For Sn (diamond), the question is which biaxial strain in the (001) plane gives a volume per atom of 34.61 Å³, within 0.03 Å³. Calculations with PBEsol, run in VASP, are used to answer it. Keep in mind that runs exist only for -1, -0.5, 0, +0.5 and +1 %, so the answer must be one of these settings.

A first calculation at 0 % yields 34.96 Å³. The value so far is too high. Since stretching a crystal usually gives it more volume, the next setting to try is -0.5 %, which gives 34.79 Å³. The last two results, joined by a straight line, reach the target at about -1.03 %. Taking the nearest available setting, -1 %, gives 34.63 Å³. This is within the tolerance, so the search ends here.